We want to find the pressure at which HfWO5 (I4mm) has a lattice parameter a of 5.3222 Å, with a tolerance of 0.0010 Å. To do this, we run PBE calculations in SIESTA 5.4.2 at several settings. The calculations can only be run at the following settings: 0, 1.5, 3, 4.5 and 6 GPa.

At 6 GPa, the starting point, the calculation yields 5.3031 Å. The result so far is too low. Since pressure usually shortens the lattice parameters, the next setting should lie on the side that corrects this, so we ran 4.5 GPa, which gave 5.3050 Å. The last step went the right way, but not far enough, so we go further, to 1.5 GPa. This gives 5.3152 Å. A linear estimate from the last two runs puts the target at roughly −0.6 GPa. The nearest setting available is 0 GPa, and the run there yields 5.3228 Å. This meets the target within the tolerance, and the search stops here. All together, four runs were made.